The task is to pick from 12 crystals that contain phosphorus one whose mean nearest-neighbour distance is 2.4797 Å, to within 0.0200 Å. I run WC calculations in GPAW 26.7.0 for one candidate after another.

For every candidate the mean atomic mass is known beforehand:

```
candidate           mean atomic mass (u)
InBP2 (P3m1)                       46.89
AlP (NiAs type)                    28.98
GaIn2AsP2 (Imm2)                   72.71
In4Sb2AsP (I-4)                   101.09
GaPO4 (I-4)                        27.45
InP (wurtzite)                     72.90
CdAsP (I2_12_12_1)                 72.77
AlGa2SbP2 (P3m1)                   58.36
Ga3Sb2P (Imm2)                     80.61
In4As3P (I-42m)                    89.38
Al3GaAs3P (Cm)                     50.80
BP (zinc blende)                   20.89
```

Among crystals that contain phosphorus, a higher mean atomic mass has mostly gone with a larger mean nearest-neighbour distance in earlier results, and this guides my choice. My first choice is BP, which gives 1.9590 Å. The value is too low, so the next candidate is AlGa2SbP2, with a higher mean atomic mass of 58.36 u. It yields 2.4163 Å. A straight line through the last two results puts the target at a mean atomic mass of about 63.55 u. Of the crystals left, GaIn2AsP2 comes nearest (72.71 u), and it gives 2.4861 Å. The result is within the tolerance, so this is the crystal I wanted.